I looked for the strain along [001] under uniaxial stress at which CaF2 (fluorite) has a minimum direct gap of 7.34 eV, allowing 0.01 eV either way, and used PBE+D3 in CP2K for every run. The available settings are 0, +0.5, +1 and +1.5 %. No runs are possible between or beyond these values.

The first run, at 0 %, gave 7.45 eV.

Starting from the extreme setting gave a result above the target, so there was only one direction left to go. I moved to +0.5 %, and the result was 7.41 eV.

A linear estimate from the last two runs points to about +1.38 %. I used +1.5 %, the closest available setting, and it gave 7.34 eV.

Since this lies within the tolerance, no further runs were needed. The search took three runs in total.